Using Quantum ESPRESSO 7.5 with rev-vdW-DF2, we search for the pressure at which the maximum zone-centre phonon frequency without LO shift of InSe (P6_3/mmc) equals 223.2 cm⁻¹, allowing 0.5 cm⁻¹. Runs can be performed at 0, 0.5, 1 and 2 GPa, but not at any intermediate setting.

Our first run is at 0 GPa and gives 218.0 cm⁻¹.

The first run used an end setting of the range and gave a value that is too low, so only settings on one side remain. We therefore continue with 0.5 GPa, which gives 220.7 cm⁻¹.

By a linear estimate the target lies near 0.96 GPa. The nearest setting we can use is 1 GPa, which gives 223.1 cm⁻¹.

This matches the target of 223.2 cm⁻¹ within the tolerance, so the search ends.